The question is at which pressure the volume per atom of SiO2 (Pa-3) reaches 6.941 Å³, within 0.004 Å³. Calculations with non-SCC DFTB in DFTB+ answer it. Runs are available only at 0, 1.5, 3 and 6 GPa.

The first run, at 6 GPa, gives 6.897 Å³.

So far the result is too low. Because pressure lowers the volume per atom, the search moved to 3 GPa. That run gave 6.942 Å³.

No further runs are needed. The tolerance is met.